Tuning of the density of Zr3CN (R-3) by biaxial strain in the (0001) plane

For Zr3CN (R-3), the biaxial strain in the (0001) plane giving a density of 6.73 g/cm³ within 0.01 g/cm³ is located with PET-OMat-S calculations in UPET. Results can be obtained at -3, -2, -1 and 0 % and at no intermediate or additional settings.

The calculation at -3 % yields 6.90 g/cm³.

It is known that stretching a crystal usually lowers its density. With the current value too high, -2 % was therefore chosen next, and 6.81 g/cm³ was obtained.

Linear estimation from the last two runs gives about -1.1 %. The run is made at -1 %, the closest available, with the result 6.73 g/cm³.

This result lies within the tolerance of the target value, so no further runs were made.